The search covers 8 films that contain silicon. Sought: an ionisation energy of 5.253 eV within 0.090 eV, calculated with PBE in CP2K, one candidate per run. All structures had been relaxed with PBEsol prior to the calculations. Band gap of each candidate, from earlier calculations:

\begin{tabular}{lrrr}
\hline
candidate & crystal structure & film & band gap (eV) \\
\hline
Si3GeC2(100) & Imm2 & 7.8 Å & 0.19 \\
SiGe5C2(11-20) & P3m1 & 9.0 Å & 0.19 \\
Si4Br(111) & – & 13 Å, H-capped, Br at the surface & 0.91 \\
Si3Ge(11-20) & R3m & 11.6 Å, H-capped & 1.07 \\
MgSiN2(11-20) & P3m1 & 9.3 Å & 1.77 \\
ZnSiN2(100) & Pna2\_1 & 13.1 Å & 2.22 \\
SiS2(110) & I-42d & 11.7 Å & 2.44 \\
LaNbSi2O8(100) & I-4m2 & 6.9 Å & 2.52 \\
\hline
\end{tabular}

Among films that contain silicon, those with a larger band gap have mostly had a higher ionisation energy in earlier results. The choice follows this trend. First candidate: LaNbSi2O8(100), with an ionisation energy of 7.293 eV. Since the value is above the target, Si4Br(111) follows, with its smaller band gap of 0.91 eV. It gives 5.272 eV. The target was 5.253 eV, and this crystal meets it. Search stopped after two runs.